## Choosing the biaxial strain in the (110) plane that gives GdVO4 (I4_1/amd) its target strain normal to the plane

Task: determine the biaxial strain in the (110) plane for which the strain normal to the plane of GdVO4 (I4_1/amd) equals -1.353 % to within 0.300 %, using PBE calculations in VASP. Restrict the search to -2, -1, +1 and +2 %, since these are the only settings at which runs can be carried out.

We start at -2 % and obtain 2.698 %. So far the result is too high, and a crystal that is stretched in a plane usually gets thinner across it. This points to -1 %, where we obtain 1.344 %.

A linear estimate from the last two runs puts the target near +1.0 %. We take the closest setting, +1 %, and obtain -1.341 %. That lies within the tolerance, and the search is complete after three runs.